We searched 11 crystals that contain cadmium for one with a formation energy of -0.8962 eV/atom, within 0.0300 eV/atom, calculating the formation energy of each candidate in turn with rVV10 in the unnamed code. Earlier calculations had given the mean nearest-neighbour distance for every candidate. The values were as follows.

| candidate | structure | mean nearest-neighbour distance (Å) |
|---|---|---|
| CdNiCl4 | C2/m | 2.480 |
| Cd5Ge3O8 | Cm | 2.015 |
| CdPbPF | P4/nmm | 2.659 |
| CdGe2Cl6 | P-3m1 | 2.706 |
| CdI2 | R-3m | 3.043 |
| Zr4Ti4CdAg3 | I4mm | 2.880 |
| Cd2SeS | P4/nmm | 2.751 |
| HfCdCu2O4 | P4mm | 2.120 |
| Cd6Sn2Te3Se5 | Pm | 2.909 |
| CdSnO2 | Cmc2_1 | 2.159 |
| CdSn5S6 | Pm | 2.679 |

The choice of the next candidate followed earlier results for crystals that contain cadmium, in which a larger mean nearest-neighbour distance was mostly accompanied by a higher formation energy.

1. The calculation for the first candidate, Zr4Ti4CdAg3, gave -0.0581 eV/atom.
2. Since the value was too high, the next candidate had a smaller mean nearest-neighbour distance. This was HfCdCu2O4, with a mean nearest-neighbour distance of 2.120 Å, and it gave -1.3116 eV/atom.
3. A straight line through the last two results put the target at a mean nearest-neighbour distance of about 2.372 Å. Of the candidates left, CdNiCl4 came nearest, at 2.480 Å, and it gave -1.0408 eV/atom.
4. A linear estimate based on the last two results gave a mean nearest-neighbour distance of about 2.672 Å. CdSn5S6, with 2.679 Å, came nearest of the candidates left and gave -0.5984 eV/atom.
5. A linear estimate from the last two results placed the target near a mean nearest-neighbour distance of 2.545 Å. The closest remaining candidate was CdPbPF (2.659 Å), which gave -0.8808 eV/atom.

That result matched -0.8962 eV/atom within the tolerance, so the search stopped after five runs.